I want to know at which biaxial strain in the (0001) plane the density of Zn6Te2SeS3 (P3m1) reaches 4.95 g/cm³, within 0.01 g/cm³. I answer this with Stillinger-Weber calculations in LAMMPS. The available runs cover -1.6, -0.8, 0, +0.8 and +1.6 % and nothing in between.

Starting at +0.8 %, I obtain 4.83 g/cm³. With the value too low, I used what is known from physics: stretching a crystal usually lowers its density. That pointed me to -0.8 %, and the run gave 4.91 g/cm³. Drawing a straight line through the last two results puts the target at about -1.60 %. At -1.6 %, the nearest setting I can use, the result is 4.95 g/cm³. This lies close enough to the target of 4.95 g/cm³, and I stopped after three runs.